Tuning the band gap of BaTiO3 (R3m) by share of Ba replaced by Sr

At which share of Ba replaced by Sr does the band gap of BaTiO3 (R3m) reach 2.195 eV, within 0.020 eV? Calculations with PBEsol in FLEUR answer this. The structures entering these calculations are those obtained earlier by relaxation with PBE. Calculations can be done at 0, 33.3, 66.7 and 100 % and at no other setting.

The first value, obtained at 0 %, is 2.520 eV. A value that is too high at the outermost setting leaves a single direction open. The search therefore continues with 66.7 % and obtains 2.197 eV. With this value the target of 2.195 eV is met, and no further run is needed.